**Finding the share of Pb replaced by Cd that gives PbSe (rock salt) a chosen lattice parameter a**

This search looks for the share of Pb replaced by Cd that gives PbSe (rock salt) a lattice parameter a of 5.870 Å, to within 0.020 Å. Each run is a PET-OMat-S calculation in UPET 0.3.1. Calculations are available only at 0, 25, 50, 75 and 100 %.

A first calculation at 100 % yields 5.748 Å. A result that is too low at an extreme setting leaves settings on one side only. The search therefore continued with 50 %. This run gave 6.003 Å. A straight line through the last two runs reaches the target at about 76 %. The nearest available setting is 75 %. It gives 5.876 Å. The value is within the tolerance of the target, so the search stopped.